The question here is which of 10 crystals that contain scandium has a band gap of 0.77 eV, within 0.10 eV. We calculate the band gap one candidate at a time, with WC in SIESTA.

The table below lists the mean nearest-neighbour distance of each candidate, taken from earlier calculations.

| candidate | structure | mean nearest-neighbour distance (Å) |
|---|---|---|
| ScInGe2O7 | C2 | 1.838 |
| Sc2HfO5 | Cmc2_1 | 2.030 |
| ScRu | CsCl type | 2.750 |
| ScTaPb2O6 | Fm-3m | 2.165 |
| MgScNO | P4/mmm | 2.193 |
| Sc3AlN4 | P-43m | 2.003 |
| CuScO2 | P6_3/mmc | 1.899 |
| ScVSiGe | P2_1 | 2.501 |
| ScAlO3 | I4/mcm | 1.913 |
| Sc5Al2N7 | R-3m | 2.171 |

In earlier results for crystals that contain scandium, the band gap was mostly smaller where the mean nearest-neighbour distance was larger. We use that to pick the next candidate.

The first candidate is ScVSiGe, and its band gap comes out at 0.00 eV.

Too low, so we pick a candidate with a smaller mean nearest-neighbour distance. MgScNO has 2.193 Å and gives 0.79 eV.

That matches 0.77 eV within the tolerance, so this crystal is the one, found after two runs.